Which of 14 crystals of space group F-43m has a maximum zone-centre phonon frequency without LO shift of 926.8 cm⁻¹, within 20.0 cm⁻¹? The maximum zone-centre phonon frequency without LO shift is calculated for one candidate at a time with PET-MAD-S 1.6 in UPET. Below, each candidate is listed with its mean atomic mass, which is known beforehand.

| candidate | mean atomic mass (u) |
|---|---|
| Li2AuGe | 71 |
| Sc2CuSn | 68 |
| TiAlCuW | 81 |
| AlCuAgPd | 76 |
| GaW4Se8 | 111 |
| LiTlGeF6 | 44 |
| Mg2AlPd | 46 |
| MgAgAuSn | 112 |
| Ag2AuSn | 133 |
| KGaHg2 | 128 |
| Cu2AgSn | 88 |
| LuYAgOs | 140 |
| GaAgAu2 | 143 |
| Ge5SnN8 | 42 |

In earlier results for crystals of space group F-43m, mean atomic mass and maximum zone-centre phonon frequency without LO shift have mostly moved in opposite directions, a higher mean atomic mass going with a lower maximum zone-centre phonon frequency without LO shift. This helps decide which candidate to try. The first candidate is Ag2AuSn, with a maximum zone-centre phonon frequency without LO shift of 113.5 cm⁻¹. To bring the value up, a crystal with a lower mean atomic mass is chosen: Ge5SnN8, at 42 u. It gives 927.3 cm⁻¹. This crystal is the one that was looked for, so the search ends after two runs.